Candidates: 8 crystals of two elements. The density of each is calculated in turn with PBEsol in VASP 6.6.1 until one reaches 4.4 g/cm³ within 0.3 g/cm³.

Each candidate's mean atomic mass is available in advance, as listed:

```
candidate  structure  mean atomic mass (u)
Hf2Cd         I4/mmm                 156.5
ZrS2          Pca2_1                  51.8
Ge5Sn3          Pmm2                  89.9
GdP        rock salt                  94.1
Rh3Ru5         Im-3m                 101.8
WS2            I-42d                  82.7
In2Se3        I4_1md                  93.3
Ru2Si3         P-4c2                  57.3
```

Earlier results for crystals of two elements show that a higher mean atomic mass mostly goes with a higher density. This guides the choice among crystals of two elements.

First run: GdP, giving 6.9 g/cm³. The last value is too high. Moving to a lower mean atomic mass, the next candidate is WS2, with 82.7 u. It gives 6.5 g/cm³. To bring the value down, a crystal with a lower mean atomic mass is taken: Ru2Si3, at 57.3 u. Its result is 7.0 g/cm³. The value for Ru2Si3 is further from the target than before, which the rule of thumb does not predict. Other factors besides the mean atomic mass apply, and the search proceeds. To bring the value down, a crystal with a lower mean atomic mass is taken: ZrS2, at 51.8 u. Its result is 4.4 g/cm³. This is the crystal sought, and the search ends.